Dependence of the density of ScGa3O6 (Cm) on the biaxial strain in the (001) plane

At what biaxial strain in the (001) plane does the density of ScGa3O6 (Cm) come to 5.07 g/cm³, within 0.01 g/cm³? To find out, calculations were run with PBE in CP2K. Calculations are available only at the settings -3.6, -2.4, -1.2 and 0 %.

The first run, at 0 %, gives 4.99 g/cm³. The value so far is too low. Since stretching a crystal usually lowers its density, the next run used -2.4 %, which gave 5.15 g/cm³.

The last two results, joined by a straight line, point to about -1.2 %. Since the nearest available setting is -1.2 %, the next run is made there. It gives 5.07 g/cm³. This is close enough to the target of 5.07 g/cm³, and the search stops.